### Looking through films that contain titanium for the right density of states near the Fermi level

Here is the search for a density of states near the Fermi level of 0.783 states/eV per atom, within 0.040 states/eV per atom, among 12 films that contain titanium. Each candidate was calculated in turn with PBEsol in VASP. Here is the mean nearest-neighbour distance for each candidate, taken from earlier calculations:

<table>
<tr><th>candidate</th><th>crystal structure</th><th>film</th><th>mean nearest-neighbour distance (Å)</th></tr>
<tr><td>TiSb2(101)</td><td>I4/mcm</td><td>10.8 Å</td><td>2.792</td></tr>
<tr><td>TiWO4(010)</td><td>Cmmm</td><td>6.9 Å</td><td>1.923</td></tr>
<tr><td>TiW(010)</td><td>Cmmm</td><td>4.5 Å</td><td>2.602</td></tr>
<tr><td>TiSi2(010)</td><td>Fddd</td><td>12.3 Å</td><td>2.504</td></tr>
<tr><td>HfTiCN(110)</td><td>P4/mmm</td><td>11.0 Å</td><td>2.125</td></tr>
<tr><td>TiIrSi(010)</td><td>Pnma</td><td>5.8 Å</td><td>2.456</td></tr>
<tr><td>TiVSi4(110)</td><td>F222</td><td>4.0 Å</td><td>2.484</td></tr>
<tr><td>Ti3WC4(11-20)</td><td>R-3m</td><td>7.6 Å</td><td>2.063</td></tr>
<tr><td>TiTa2N3(001)</td><td>I4/mmm</td><td>19.5 Å</td><td>2.113</td></tr>
<tr><td>ZrTi(100)</td><td>Pmmn</td><td>9.2 Å</td><td>2.837</td></tr>
<tr><td>TiW2(001)</td><td>Fmmm</td><td>20.0 Å</td><td>2.682</td></tr>
<tr><td>ZrTi2CN2(110)</td><td>I4/mmm</td><td>6.6 Å</td><td>2.082</td></tr>
</table>

For films that contain titanium, previous results suggest that the mean nearest-neighbour distance and the density of states near the Fermi level mostly rise together. Candidates with a larger mean nearest-neighbour distance should therefore have a higher density of states near the Fermi level, and I chose on that basis. Ti3WC4(11-20) came first and gave 0.368 states/eV per atom. To bring the value up, I chose TiIrSi(010), with a larger mean nearest-neighbour distance of 2.456 Å, and it gave 0.799 states/eV per atom. That puts it within the tolerance, so I stopped the search with this crystal.